We look for the biaxial strain in the (100) plane at which ReMoO6 (Cmmm) has a volume per atom of 14.97 Å³, within 0.04 Å³, and run PBE calculations in the unnamed plane-wave code to find it. We pick the answer from -1.5, -0.75, 0, +0.75 and +1.5 %, because those are the only settings we can run.

We begin with +0.75 %, which gives 15.18 Å³. With the value too high, we turn to 0 %, because stretching a crystal usually gives it more volume. This run gives 14.99 Å³. That is close enough to the target of 14.97 Å³, and the search ends.